**Selection of a crystal by isotopically pure lattice thermal conductivity at 300 K from crystals of space group P-3m1**

We sought, among 16 crystals of space group P-3m1, a crystal with an isotopically pure lattice thermal conductivity at 300 K of 6.68 W/(m K) to within 0.80 W/(m K). Candidates were calculated one after another with PET-MAD-S 1.6 using UPET. The known values of the mean atomic mass for the candidates are given in the following table.

```
candidate   mean atomic mass (u)
CaBe2As2                    41.6
Al2GaN3                     27.6
MgBe2N2                     14.1
CaMg2Bi2                   101.3
SrMg2N2                     32.8
Li2SnN2                     32.1
La2SeO2                     77.8
Ba3HfSn2O9                  64.8
SrMg2Sb2                    76.0
Ba3SeS2                     92.5
Lu2InN3                     84.5
CaCd2P2                     65.4
MgZn2O3                     33.8
BaMg2Bi2                   120.8
AlGa2N3                     34.7
CaMg2Sb2                    66.4
```

Earlier results establish a tendency within crystals of space group P-3m1: those with a higher mean atomic mass mostly have a lower isotopically pure lattice thermal conductivity at 300 K. The candidates were chosen with this in mind.

1. The search started with Li2SnN2, whose isotopically pure lattice thermal conductivity at 300 K comes out as 12.77 W/(m K).
2. To lower the result, we selected a crystal with a higher mean atomic mass: CaBe2As2, at 41.6 u. Its calculation yields 24.45 W/(m K).
3. The value for CaBe2As2 departs further from the target, against the expected trend, so the mean atomic mass evidently does not determine the outcome alone. As the result exceeds the target, we turned to a crystal with a higher mean atomic mass, namely CaMg2Bi2 (101.3 u), which yields 3.87 W/(m K).
4. Fitting a straight line to the last two points, the target corresponds to a mean atomic mass near 93.1 u. Ba3SeS2, at 92.5 u, is the nearest candidate left and yields 4.38 W/(m K).
5. A straight line through the two most recent results meets the target at a mean atomic mass near 52.8 u. The nearest remaining candidate, Ba3HfSn2O9 with 64.8 u, gives 8.35 W/(m K).
6. Linear estimation from the two most recent results points to a mean atomic mass of about 76.5 u. Among the remaining crystals, SrMg2Sb2, with 76.0 u, is closest and gave 6.28 W/(m K).

The result lies within the tolerance, and this crystal is therefore the one sought.